The biaxial strain in the (001) plane is sought at which Hf3NbO8 (Pm-3m) has a strain normal to the plane of −0.95 %, with a tolerance of 0.10 %. Calculations with PBEsol in VASP 6.6.1 decide the question. Runs can be performed at -3, -1.5, +1.5 and +3 %, and at no other setting.

Run 1: at +1.5 %, result −0.68 %.

The setting +3 % is chosen next, since the value so far is too high and a crystal that is stretched in a plane usually gets thinner across it. The calculation at +3 % gives −1.28 %. No available setting meets the tolerance. The target −0.95 % lies between the results for +1.5 % and +3 %, which are neighbouring settings, but neither result is close enough. The closer of the two is +1.5 %, with −0.68 %. Linear interpolation between the two results reaches the target at about +2.2 %.